At which share of Ge replaced by Si does the density of ZnGeAs2 (Ama2) come to 4.78 g/cm³, within 0.03 g/cm³? This was answered with SevenNet-l3i5 calculations in SevenNet. Runs were possible only at 0, 25, 50, 75 and 100 %.

Run 1 was made at 100 % and gave 4.49 g/cm³.

An initial value below the target, obtained at the limit of the range, left settings on only one side to try. Next was 50 %: 4.78 g/cm³. This was close enough to 4.78 g/cm³ to end the search. In total it took two runs.